Target: a maximum zone-centre phonon frequency without LO shift of 285.4 cm⁻¹ for KInS2 (R-3m), within 0.6 cm⁻¹. Setting varied: biaxial strain in the (0001) plane. Method: PBEsol in VASP. The data set covers -0.75, 0, +0.75 and +1.5 % and no other settings.

The first run, at 0 %, gives 281.0 cm⁻¹. This is too low. One run does not show which way to go, so a second run is made at +0.75 %. It gives 276.7 cm⁻¹.

A straight line through the last two runs reaches the target at about -0.77 %. The nearest available setting is -0.75 %. It gives 285.2 cm⁻¹. This is within the tolerance. The search ends here.